## Density of AlB2PN2 (P3m1) as a function of biaxial strain in the (0001) plane

At what biaxial strain in the (0001) plane does the density of AlB2PN2 (P3m1) come to 3.29 g/cm³, within 0.01 g/cm³? Calculations with PBEsol in Quantum ESPRESSO answer this. Results are available solely for -3, -2, -1 and 0 %.

At 0 % the result is 3.13 g/cm³. It is known that stretching a crystal usually lowers its density. As the value obtained so far is too low, -1 % is chosen next and yields 3.19 g/cm³. By a straight line through the two latest runs, the target lies at about -2.7 %, so -3 % is next, giving 3.29 g/cm³. The target is reached at -3 %, with 3.29 g/cm³, after three runs.